Search over shear strain between [100] and [001] for a target reflectance at 589 nm in BaTiO3 (P4mm)

At which shear strain between [100] and [001] does the reflectance at 589 nm of BaTiO3 (P4mm) come to 22.44 %, within 0.07 %? We answer this with calculations using PBEsol in VASP 6.6.1. We restrict the calculations to the settings 0, +1.8, +3.6 and +5.4 %, since the setup admits no others.

We start at 0 % and obtain 23.43 %. The value from the first run is too high. That run used an extreme setting, so the search moves to the one side left open and tries +3.6 %. The result is 22.20 %.

The target lies between the results at 0 % and +3.6 %, so we run next at +1.8 %, between them. It gives 22.40 %. That meets the tolerance, so no further run is needed. We interpolate between the runs and find 22.44 % at about +1.73 %.